### Finding the biaxial strain in the (0001) plane that gives Al3Cu3Ir2 (P3m1) the wanted volume per atom

The aim of this search is the biaxial strain in the (0001) plane that brings the volume per atom of Al3Cu3Ir2 (P3m1) to 14.15 Å³ within 0.02 Å³. All runs use LDA in SIESTA 5.4.2. I can only run calculations at the following settings: 0, +0.5, +1 and +1.5 %.

My first calculation was at 0 %. The result is 13.84 Å³. The value so far was too low. Since stretching a crystal usually gives it more volume, I moved to +0.5 %, on the side this points to, and obtained 13.93 Å³.

From a straight line through the two most recent points, the target should be near +1.72 %. Running at +1.5 %, the closest available setting, gives 14.14 Å³. Since this is within the tolerance, no further runs were needed.

The following table gathers the runs discussed above, listed in the sequence in which I performed them.

| strain (%) | volume per atom (Å³) |
|---|---|
| 0 | 13.84 |
| 0.5 | 13.93 |
| 1.5 | 14.14 |